Setting the lattice parameter a of ZrCdAu6Se6 (R3) by adjustment of pressure

This memo describes a search for the pressure at which ZrCdAu6Se6 (R3) has a lattice parameter a of 7.3760 Å, with a tolerance of 0.0300 Å. The calculations use PBEsol in GPAW 26.7.0. Calculations are available only at the following settings: 0, 2, 4 and 6 GPa.

A first calculation at 4 GPa yields 7.1582 Å. At this stage the result is too low. It is known that pressure usually shortens the lattice parameters. The search therefore moves to 2 GPa, where the value is 7.3568 Å. The search ends at 2 GPa, where the value is 7.3568 Å, within the tolerance of the target.